Finding the strain along [100] under uniaxial stress that gives ZrTi4N5 (I4/m) a set mean nearest-neighbour distance

We calculate the mean nearest-neighbour distance of ZrTi4N5 (I4/m) with PET-MAD-S 1.6 in UPET 0.3.1 at several values of the strain along [100] under uniaxial stress until it equals 2.107 Å within 0.001 Å. The available settings are -2.4, -1.2, 0, +1.2 and +2.4 %, and no others.

At 0 %: 2.102 Å. The value is too low. Since stretching a crystal usually moves its atoms apart, the next setting is +1.2 %, which gives 2.107 Å. This matches 2.107 Å within the tolerance. The search ends after two runs.